**The density of Al2GaSbAs2 (I-4m2) as a function of pressure**

Using PBE in VASP, I searched for the pressure that brings the density of Al2GaSbAs2 (I-4m2) to 4.37 g/cm³, within 0.02 g/cm³. The settings are limited to 0, 2, 4 and 6 GPa, so any run has to use one of them.

I began with a run at 0 GPa and got 4.24 g/cm³. At this point the result was too low. It is known that pressure raises the density, and that told me which side to search on. The next setting was 2 GPa, with a result of 4.38 g/cm³. Since this lies within the tolerance, no further runs were needed. The search took two runs in total. By interpolating between the runs, I place the exact target of 4.37 g/cm³ at about 1.86 GPa.